Calculations with PET-OMat-S in UPET were run on one candidate at a time to find which of 12 crystals that contain yttrium had a bulk modulus of 81.18 GPa, within 5.00 GPa. For each candidate, formation energy was available from earlier calculations and is shown here.

| candidate | structure | formation energy (eV/atom) |
|---|---|---|
| SrYMg4 | P6_3mc | -0.055 |
| Y3Mg4Sc | Im-3m | -0.079 |
| YGaN2 | P-4m2 | -0.854 |
| YScAlN3 | Cmmm | -1.434 |
| YIn2Ru3 | P6/mmm | 0.083 |
| Y2MgCdNi | Cmmm | -0.354 |
| Y3Au3Se4S2 | R3 | -1.074 |
| Y2Sc5N7 | R-3m | -1.876 |
| Lu5Y2GaN8 | P4/mmm | -1.610 |
| YAlGaN3 | Cm | -1.159 |
| Y6ScInN8 | R-3m | -1.540 |
| YTi2Si2 | P-3m1 | -0.401 |

Earlier results for crystals that contain yttrium showed that those with a higher formation energy mostly had a lower bulk modulus. This guided the choice of candidates.

For the first candidate, Y2Sc5N7, the calculated bulk modulus was 180.25 GPa. To bring the value down toward the target, YGaN2 was taken next for its higher formation energy of -0.854 eV/atom. The result was 119.51 GPa. A straight line through the last two results gave about -0.209 eV/atom for the formation energy at the target. The candidate left closest to this was Y3Mg4Sc, at -0.079 eV/atom, and it gave 41.66 GPa. A straight line through the last two results put the target at a formation energy of about -0.472 eV/atom. Of the remaining candidates, YTi2Si2 came nearest, with -0.401 eV/atom, and it gave 79.15 GPa. This crystal was within the tolerance of the target, and the search ended after four runs.